**Target electron affinity among films with (0001) faces**

The search covers 9 films with (0001) faces. Electron affinity is calculated successively with PW91 in VASP until a value within 0.070 eV of 4.809 eV is found. Structure relaxation was carried out with PBEsol prior to the calculations reported here. Earlier calculations give the following band gap for each candidate.

\begin{tabular}{lrrr}
\hline
candidate & crystal structure & film & band gap (eV) \\
\hline
Si(0001) & P6\_3/mmc & 9.5 Å, H-capped & 0.88 \\
Sc2O3(0001) & P-3m1 & 11.1 Å & 3.89 \\
SiO2(0001) & P3\_221 & 5.5 Å & 3.54 \\
Ba3GaN3(0001) & – & 8 Å, Ga at the surface & 0.63 \\
Ba9Sc2GaN9(0001) & – & 8 Å, Sc at the surface & 0.39 \\
Ba9GaIn2N9(0001) & – & 8 Å, In at the surface & 0.66 \\
TiZnO3(0001) & R-3 & 4.6 Å & 2.74 \\
Ba9Al2GaN9(0001) & – & 8 Å, Al at the surface & 0.67 \\
Si3N4(0001) & P6\_3/m & 7.3 Å & 1.92 \\
\hline
\end{tabular}

The choice of the next candidate follows a trend seen in earlier results for films with (0001) faces: a larger band gap mostly comes with a larger electron affinity. The first candidate is Si3N4(0001). Its electron affinity is 3.914 eV. The result falls short of the target. The next choice, SiO2(0001), has a larger band gap of 3.54 eV and gives 4.773 eV. Search complete: this crystal meets 4.809 eV.